This entry records the search for the biaxial strain in the (0001) plane at which the density of Ga4TeSe3 (P3m1) reaches 5.40 g/cm³, within 0.01 g/cm³. Each run is a PBE+D3(BJ) calculation performed in the unnamed plane-wave code. Calculations are available only at the following settings: -3, -2, -1 and 0 %.

At 0 %, the initial calculation yields 5.16 g/cm³. So far the result is too low. It is known that stretching a crystal usually lowers its density. The search therefore moves to -2 %, which yields 5.31 g/cm³. A linear estimate based on the last two results places the target near -3.2 %. The closest setting that can be used is -3 %, and it yields 5.40 g/cm³. The deviation from the target is within the tolerance, and the search stops here.

For reference, all runs are summarised below in chronological order.

```
strain (%)	density (g/cm³)
0	5.16
-2	5.31
-3	5.40
```